Tuning YFe2 (P6_3/mmc) to a chosen volume per atom by varying the biaxial strain in the (0001) plane

The question here is at which biaxial strain in the (0001) plane the volume per atom of YFe2 (P6_3/mmc) reaches 15.315 Å³, within 0.020 Å³. We answer it with PBEsol calculations in GPAW. Runs can be done at 0, +0.75, +1.5 and +2.25 %, but not at any setting in between or beyond.

A first calculation at 0 % yields 15.184 Å³.

So far the value is too low. Since stretching a crystal usually gives it more volume, the next setting to try is +0.75 %, which gives 15.316 Å³. That falls close enough to 15.315 Å³, and the search is done.